## Tuning the strain normal to the plane of Ba2ZrTiO6 (P4/mmm) by biaxial strain in the (110) plane

For Ba2ZrTiO6 (P4/mmm), we seek the biaxial strain in the (110) plane at which the strain normal to the plane equals -1.23 % within 0.10 %, using PET-OMat-S+D3(BJ) calculations in UPET. For reference, the available settings are -2, -1, +1 and +2 %, and no others.

The search starts at +1 %, with a result of -0.61 %. The current value is too high. From physics, a crystal that is stretched in a plane usually gets thinner across it, so the search steps to +2 %. This gives -1.20 %. The result meets the target within the tolerance, which ends the search after two runs.